The aim is to find the biaxial strain in the (0001) plane at which the volume per atom of SiC2 (P3m1) comes to 9.041 Å³, within 0.040 Å³. Calculations with non-SCC DFTB in DFTB+ are used for this. Runs can be carried out at the following settings only: -3.6, -2.4, -1.2 and 0 %.

The first run, at 0 %, gives 9.153 Å³. It is known that stretching a crystal usually gives it more volume. With the current value too high, this points to -1.2 % as the next setting, which gives 8.970 Å³. The settings -1.2 % and 0 % are adjacent, and the target, 9.041 Å³, falls between their results. Neither lies within the tolerance, so the search ends without a match. The nearest result is that of -1.2 %, 8.970 Å³. Linear interpolation places the target at about -0.7 %.